# Screening crystals with the wurtzite structure for a target value of band gap

The question here is which of 14 crystals with the wurtzite structure has a band gap of 2.823 eV, within 0.300 eV. The band gap is calculated with HSE03 in VASP, for one candidate at a time. It should be said that the structures were not relaxed in these calculations but had been relaxed beforehand with PBEsol. What is known in advance is the mean atomic mass of each candidate, set out below.

| candidate | mean atomic mass (u) |
|---|---|
| HgSe | 139.8 |
| InAs | 94.9 |
| ZnS | 48.7 |
| MgTe | 76.0 |
| InSb | 118.3 |
| MgS | 28.2 |
| CuH | 32.3 |
| HgTe | 164.1 |
| SiC | 20.0 |
| BN | 12.4 |
| MgSe | 51.6 |
| ZnO | 40.7 |
| BeO | 12.5 |
| CdO | 64.2 |

Earlier results for crystals with the wurtzite structure show that those with a higher mean atomic mass mostly have a smaller band gap. This guides the choice among the candidates.

Taking HgTe as the first candidate, we obtain a band gap of 0.000 eV.

Being too low, this points towards a lower mean atomic mass. The candidate InSb, with a mean atomic mass of 118.3 u, gives 0.298 eV.

This is too low, so a crystal with a lower mean atomic mass comes next: MgTe, whose mean atomic mass is 76.0 u. It gives 3.081 eV.

The value lies within the tolerance, so this is the crystal the search was meant to find.